This record asks which of 10 crystals that contain lanthanum has a transverse speed of sound of 3.47 km/s, to within 0.09 km/s. The transverse speed of sound is calculated for one candidate at a time with PBE in VASP. For each candidate, the volume per atom is already known from earlier calculations and is given here.

| candidate | volume per atom (Å³) |
|---|---|
| La2PN (P4/mmm) | 23.5 |
| Li3LaBiP (P3m1) | 21.1 |
| LaSn2Pb (P4/mmm) | 28.9 |
| LaAlO3 (cubic perovskite) | 11.1 |
| NaLaSn2O6 (P4/mmm) | 13.6 |
| LaSc3O6 (R3) | 13.0 |
| LaP (rock salt) | 27.7 |
| LaSnPb2 (P4/mmm) | 29.9 |
| Cs2LaAgCl6 (Fm-3m) | 34.1 |
| LaO (rock salt) | 17.2 |

For crystals that contain lanthanum, earlier results link a larger volume per atom to a lower transverse speed of sound in most cases, so candidates were chosen with this in mind.

The search begins with Cs2LaAgCl6, whose transverse speed of sound comes out at 1.31 km/s.

Too low. Moving to a smaller volume per atom, the search takes LaO, at 17.2 Å³, which returns 2.95 km/s.

Taking the last two results as points on a straight line places the target at a volume per atom near 11.8 Å³. With 11.1 Å³, LaAlO3 is the nearest remaining candidate. It gives 4.49 km/s.

Draw a straight line through the last two results. It reaches the target near a volume per atom of 15.1 Å³. The closest remaining candidate is NaLaSn2O6 (13.6 Å³), and it gives 3.52 km/s.

As this is close enough to the target of 3.47 km/s, no further crystals were examined.